The problem is to find which of 8 crystals that contain calcium has a band gap of 1.99 eV, within 0.09 eV. The band gap is calculated with r2SCAN+rVV10 in the unnamed plane-wave code, for one candidate at a time.

Earlier calculations provide the formation energy for every candidate. These values are collected below.

```
candidate,structure,formation energy (eV/atom)
CaCl2,fluorite,-2.768
CaCo2O4,Pmmn,-1.998
CaZr2PbO6,Cmmm,-3.149
Ca2PbO4,Pbam,-2.429
CaNiO2,Cmcm,-2.121
Sr2Ca2BiSbO,I4mm,-1.863
Ba2CaTi3O9,P-3m1,-3.468
Ca2AlAgTe4,I-42m,-0.950
```

Among crystals that contain calcium, a higher formation energy has mostly gone together with a smaller band gap in earlier results. We use this tendency to choose among the candidates.

The first candidate is Sr2Ca2BiSbO. Its band gap comes out as 1.12 eV.

Since the value is too low, the next candidate should have a lower formation energy. We choose Ca2PbO4 (−2.429 eV/atom), which gives 1.94 eV.

This meets the requirement, and the search is complete after two runs.